Target: a mean nearest-neighbour distance of 2.140 Å for TiC (rock salt), with a tolerance of 0.001 Å. The setting to vary is the pressure, and the calculations use PET-OMAD-S in UPET 0.3.1. We can only run the calculations at 0, 3, 6 and 12 GPa.

The first run, at 0 GPa, gives 2.147 Å.

So far the result is too high. We know that pressure usually brings the atoms closer together, so the next run uses 3 GPa. It gives 2.139 Å.

That is within the tolerance, and the search ends after two runs.

If exactly 2.140 Å were needed, interpolation between the runs points to about 2.62 GPa.